At which biaxial strain in its plane does the band gap of ZnO (single layer) reach 0.85 eV, within 0.01 eV? Calculations with PBE+D3 in PySCF answer this. Before these calculations, the crystal structures were relaxed with PBEsol. Only the settings 0, +0.75, +1.5 and +3 % are available for a run, and the search stays within them.

We start at +3 % and obtain 0.73 eV. The search starts at the end of the available range, but the value there is too low. As a result, every remaining candidate lies on one side, and +0.75 % comes next. It yields 0.82 eV.

The last two runs, joined by a straight line, point to about 0.00 %. At 0 %, the nearest available setting, we find 0.84 eV. The result falls within the tolerance, which completes the search.

All runs from the steps above appear in the table below, in the sequence in which they take place.

| strain (%) | band gap (eV) |
|---|---|
| 3 | 0.73 |
| 0.75 | 0.82 |
| 0 | 0.84 |